To identify which of 11 carbon interstitials had a defect formation energy of 9.697 eV within 0.200 eV, the candidates were calculated individually with MACE-MPA-0 in MACE.

Previously calculated values of the maximum shift of a host atom for the candidates were as follows.

```
candidate,crystal structure,defect,max. shift of a host atom (Å)
NiSi2,fluorite,"C interstitial, cell of 25 atoms",0.595
HfTaNbC3,P3m1,"C interstitial, cell of 25 atoms",0.359
NbAl6W,C2/m,"C interstitial, cell of 25 atoms",0.155
Cu,fcc,"C interstitial, cell of 28 atoms",0.106
WN,WC type,"C interstitial, cell of 37 atoms",0.654
TiNb2Al9,C2/m,"C interstitial, cell of 37 atoms",0.105
Ti3Ta3Al2C4,P3m1,"C interstitial, cell of 49 atoms",0.199
SiO2,P4_2/mnm,"C interstitial, cell of 25 atoms",0.869
Al7Ni,I4/mmm,"C interstitial, cell of 33 atoms",0.104
TiSi,Pnma,"C interstitial, cell of 33 atoms",0.193
Ta5Si3,P6_3/mcm,"C interstitial, cell of 33 atoms",0.054
```

Among carbon interstitials, a larger maximum shift of a host atom had been found mostly to go with a higher defect formation energy in earlier results. The search made use of this trend. The C interstitial in Cu was calculated first, and its defect formation energy was found to be 2.711 eV. The value lay below the target, so the search moved to a larger maximum shift of a host atom. For the C interstitial in WN, with 0.654 Å, the calculation gave 4.699 eV. As the value fell short of the target, the next candidate was the C interstitial in SiO2, whose maximum shift of a host atom was larger at 0.869 Å. The result was 9.815 eV. The value agreed with the target of 9.697 eV, so this crystal was taken as the one sought.